We search 10 crystals that contain silicon for a band gap of 2.02 eV, within 0.20 eV, running HSE06 in Quantum ESPRESSO on a single candidate at each step. A relaxation with PBEsol precedes these calculations and supplies the crystal structures. The mean atomic mass of each candidate is already known and appears in the table below.

| candidate | mean atomic mass (u) |
|---|---|
| Si3N4 (P6_3/m) | 20.0 |
| Sr3SiO (Imma) | 61.4 |
| TiSi2C3 (P3m1) | 23.3 |
| RuSi (P6_3/mmc) | 64.6 |
| SiO2 (fluorite) | 20.0 |
| ZnCu2SiS4 (I-4) | 43.6 |
| TiSiO4 (Cmmm) | 23.3 |
| Y2Si2O7 (C2/m) | 31.5 |
| SiC (zinc blende) | 20.0 |
| ZrSiS (P4/nmm) | 50.5 |

Earlier results for crystals that contain silicon show that those with a higher mean atomic mass mostly have a smaller band gap. This guides the choice of the next candidate.

A calculation on SiC opens the search and returns 2.32 eV.

The result lies above the target. We move to a higher mean atomic mass and take TiSi2C3 (23.3 u), which yields 2.07 eV.

The search therefore ends with this crystal as the one sought.